The question is which pressure gives Si (I-43m) a lattice parameter a of 10.037 Å, within 0.004 Å. Runs at several settings with SCC-DFTB in DFTB+ answer it. For reference, the available settings are 0, 0.5, 1, 1.5 and 2 GPa, and no others.

The first run, at 0 GPa, gives 10.093 Å. So far the result is too high, and pressure usually shortens the lattice parameters. The search therefore continues with 0.5 GPa, and the value becomes 10.074 Å. A linear estimate from the last two runs puts the target near 1.47 GPa. The closest setting that can be used is 1.5 GPa, and it gives 10.038 Å. This falls within the tolerance, so the search is complete.